Tuning the minimum direct gap of LiInO2 (I4_1/amd) by biaxial strain in the (001) plane

For LiInO2 (I4_1/amd), the biaxial strain in the (001) plane is varied until the minimum direct gap is 2.464 eV within 0.010 eV. All runs use PBEsol in ABINIT 10.8.3. The settings open to calculation are -3, -1.5, 0, +1.5 and +3 %, and no others.

The first run, at 0 %, gives 2.531 eV. Too high. With one run the direction is unknown, so a second run is made at +1.5 %: 2.459 eV. The result is within the tolerance, and the search stops. Interpolation between the runs puts exactly 2.464 eV at about +1.40 %.